The search covers 8 films with (010) faces, looking for an ionisation energy of 5.51 eV with a tolerance of 0.04 eV. Each candidate is calculated separately with LDA in GPAW. Geometries come from a separate, earlier relaxation with PBEsol.

The table below lists the band gap of every candidate, taken from earlier calculations.

| candidate | crystal structure | film | band gap (eV) |
|---|---|---|---|
| HfSnS3(010) | Pnma | 5.5 Å | 1.516 |
| InI(010) | Cmcm | 12.5 Å | 1.388 |
| AlIn4As2P3(010) | Cm | 6.2 Å | 0.518 |
| Bi2Se3(010) | Pnma | 4.1 Å | 0.985 |
| Li4BrCl3(010) | C2/m | 9.1 Å | 4.582 |
| AlIn2P3(010) | Cc | 12.2 Å | 1.162 |
| GeSnTe2(010) | Cm | 8.6 Å | 0.552 |
| ZnBeTeS(010) | Cm | 7.7 Å | 2.506 |

The choice is guided by earlier results for films with (010) faces: in these, a larger band gap mostly comes with a higher ionisation energy.

AlIn4As2P3(010) comes first and gives 5.35 eV.

A value that is too low calls for a larger band gap, so Bi2Se3(010), whose band gap is 0.985 eV, is calculated next, giving 5.53 eV.

This crystal meets the target of 5.51 eV, so the search ends after two runs.